Thickness of a film with (010) faces as a control on the density of states near the Fermi level of TiNbAl6 (C2/m)

Our target is a density of states near the Fermi level of 0.773 states/eV per atom for TiNbAl6 (C2/m), within 0.010 states/eV per atom. We vary the thickness of a film with (010) faces and calculate each setting with r2SCAN in VASP 6.6.1. The answer has to come from a fixed set of settings, because runs are possible only at 3.8, 5.7, 7.6 and 9.5 Å.

The first run, at 5.7 Å, gives 0.690 states/eV per atom.

The result is below the target. To find the direction, we run at 3.8 Å as well, and obtain 0.769 states/eV per atom.

This is within the tolerance, so the search stops here.